Adjustment of pressure to a target density in Sc3AlInN5 (R3m)

Calculations with PET-MAD-S 1.6, carried out in UPET, are used to find the pressure at which Sc3AlInN5 (R3m) has a density of 5.29 g/cm³, to within 0.01 g/cm³. At settings other than 0, 2, 4 and 6 GPa, no runs could be done.

Starting at 0 GPa, one obtains 5.26 g/cm³.

It is known that pressure raises the density. With the current value too low, the search therefore moves to 2 GPa, where the result is 5.31 g/cm³. Of the two neighbouring settings 0 GPa and 2 GPa, whose results bracket the target of 5.29 g/cm³, neither lies within the tolerance. The best available value is 5.31 g/cm³, obtained at 2 GPa. A linear interpolation places the target at about 1.2 GPa.